Runs with B3LYP in VASP 6.6.1 are used to find a crystal with a band gap of 2.781 eV, within 0.050 eV. There are 10 crystals of three elements to choose from, and they are calculated one at a time. A prior relaxation with r2SCAN provided the structures for these calculations. The table below lists the known mean atomic mass of each candidate.

```json
[
  {"candidate": "PbTiO3", "structure": "cubic perovskite", "mean atomic mass (u)": 60.61},
  {"candidate": "K5LiS3", "structure": "P-62m", "mean atomic mass (u)": 33.18},
  {"candidate": "In2AsP", "structure": "Cm", "mean atomic mass (u)": 83.88},
  {"candidate": "Nb2MoO8", "structure": "Cmm2", "mean atomic mass (u)": 37.25},
  {"candidate": "Sr2TiO4", "structure": "I4/mmm", "mean atomic mass (u)": 41.01},
  {"candidate": "K5CuS3", "structure": "P-62m", "mean atomic mass (u)": 39.47},
  {"candidate": "ScBiO3", "structure": "R3m", "mean atomic mass (u)": 60.39},
  {"candidate": "AgSbO3", "structure": "R-3", "mean atomic mass (u)": 55.53},
  {"candidate": "Ag5Br4F", "structure": "I4/mmm", "mean atomic mass (u)": 87.80},
  {"candidate": "Ta2MoO8", "structure": "Cmm2", "mean atomic mass (u)": 53.26}
]
```

Within crystals of three elements, the band gap is mostly smaller where the mean atomic mass is higher. This rule from earlier results directs the search.

The first candidate is ScBiO3. Its band gap comes out as 2.563 eV.

Too low a value calls for a lower mean atomic mass. The next candidate is Ta2MoO8, at 53.26 u. The result is 2.780 eV.

The result matches the target of 2.781 eV within the tolerance. The search ends with this crystal.